This section finds, by PET-MAD-S 1.6 calculations in UPET 0.3.1, the share of Ga replaced by Al at which the density of Ga2O3 (C2/m) comes within 0.10 g/cm³ of 4.29 g/cm³. Calculations are available only at 0, 25, 50, 75 and 100 %.

Run 1: 25 %, result 5.42 g/cm³. This is too high. The direction of the dependence is not yet known, so a second run is made at 50 %. It gives 4.80 g/cm³. A straight line through the last two results puts the target near 71 %. At 75 %, the nearest setting available, the value is 4.23 g/cm³. This meets the target within the tolerance. No further runs were made.

All runs described above are listed below in the order in which they were carried out.

```
share replaced (%)  density (g/cm³)
25                             5.42
50                             4.80
75                             4.23
```